# Screening crystals with the fluorite structure for a given minimum direct gap

The aim is to find, among 9 crystals with the fluorite structure, one whose minimum direct gap equals 1.970 eV within 0.200 eV. Candidates are calculated one at a time with revPBE, using GPAW.

Values of mean nearest-neighbour distance for all candidates, known from earlier calculations, are collected in the table below.

```
candidate	mean nearest-neighbour distance (Å)
TiO2	2.11
CaF2	2.42
CeO2	2.38
SrF2	2.57
MgF2	2.19
ZrO2	2.22
CdF2	2.40
HfO2	2.22
BaF2	2.75
```

The choice of candidates follows a trend from earlier results for crystals with the fluorite structure: a larger mean nearest-neighbour distance mostly comes with a larger minimum direct gap.

We start with HfO2, which gives 3.806 eV. The value is too high. We therefore turn to TiO2, whose mean nearest-neighbour distance is smaller at 2.11 Å, and obtain 1.800 eV. This crystal meets the target, and no further candidates are examined.